Finding the pressure that gives ZrHfAl4C5 (R3m) a set mean nearest-neighbour distance

For ZrHfAl4C5 (R3m), the pressure that gives a mean nearest-neighbour distance of 2.048 Å, within 0.001 Å, is sought with LDA calculations in VASP. The search is limited to runs at 0, 1.5, 3, 4.5 and 6 GPa.

At 0 GPa, the result is 2.068 Å.

So far the result is too high, and pressure usually brings the atoms closer together. The search therefore moves to 1.5 GPa: 2.063 Å.

A straight line through the last two runs reaches the target at about 6.0 GPa. The nearest available setting, 6 GPa, gives 2.048 Å.

That is close enough to 2.048 Å, within tolerance, so no further run is made.